Among 16 crystals of space group R3 that contain oxygen, the one with an elastic constant C11 of 266 GPa, within 8 GPa, was sought. The elastic constant C11 was calculated for one candidate at a time at the PET-OMat-S level with UPET.

The following table lists the candidates together with their volume per atom, taken from earlier calculations.

```
candidate	volume per atom (Å³)
FeNi2TeO6	11.0
V2CoRuO6	10.5
InCo3O6	9.7
TiNbMn2O6	11.7
LaFeRu2O6	11.9
HfCd2GeO6	11.8
HfMnNi2O6	10.7
TiFe2PbO6	11.9
SrFeReAsO6	13.6
NiCuSn2O6	11.6
ScAl2RuO6	10.0
V2IrRuO6	10.7
LaFeBi2O6	15.4
LaScBi2O6	15.9
Fe3SeO6	11.3
BaHfMn2O6	13.0
```

Among crystals of space group R3 that contain oxygen, a larger volume per atom has been found in earlier results to go mostly with a lower elastic constant C11, and the selection was guided accordingly.

Initially, BaHfMn2O6 was calculated, and its elastic constant C11 was found to be 237 GPa. The value being below the target, the next candidate was LaFeRu2O6, which has a smaller volume per atom (11.9 Å³). It gave 263 GPa. Agreement within the tolerance was thereby obtained, and the search among the crystals was ended after two runs.